# Finding the pressure that gives MgAl2C2 (P-3m1) a target lattice parameter c

At what pressure does MgAl2C2 (P-3m1) reach a lattice parameter c of 5.6437 Å, to within 0.0070 Å? Calculations with PET-OMat-S in UPET can settle this. The choice is limited to 0, 2, 4 and 8 GPa, so any answer has to be one of those.

I started at 0 GPa, which gives 5.7899 Å. At this point the result is too high. The physics helps here: pressure usually shortens the lattice parameters. So 2 GPa is the sensible next step, and it returns 5.7474 Å.

A straight line through the last two runs reaches the target at about 6.9 GPa. The nearest available setting is 8 GPa, which gives 5.6471 Å. That meets the target within the tolerance, and the search ends here.